Target: a degree of spin polarisation near the Fermi level of 21 %, within 2 %. Candidates: 15 crystals of two elements. Each is calculated in turn with PBEsol in SIESTA. Relaxation of the structures was done earlier, with r2SCAN.

Known mean atomic mass for each candidate:

```
candidate,structure,mean atomic mass (u)
GaFe3,Cu3Au type,59.31
VCu3,P6_3/mmc,60.40
FeSb,P6/mmm,88.80
VAg3,Cu3Au type,93.64
Fe9Ni,P-6m2,56.13
Fe3Pt,Cu3Au type,90.65
NiAg9,P-6m2,102.95
FeSn,P6/mmm,87.28
VO2,P4_2/mnm,27.65
Mn3Ge,Cu3Au type,59.36
FeNi3,Cu3Au type,57.98
V2O3,R-3c,29.98
Mn3Pb,Cu3Au type,93.00
NiCu9,P-6m2,63.06
VAu,P4/nmm,123.96
```

For crystals of two elements, earlier results indicate that the degree of spin polarisation near the Fermi level is mostly lower where the mean atomic mass is higher. The search uses this to decide which candidate to try. First candidate: VAg3, with 38 %. Too high, so the search moves to a higher mean atomic mass. NiAg9 has 102.95 u and gives 20 %. This crystal meets the target. Done.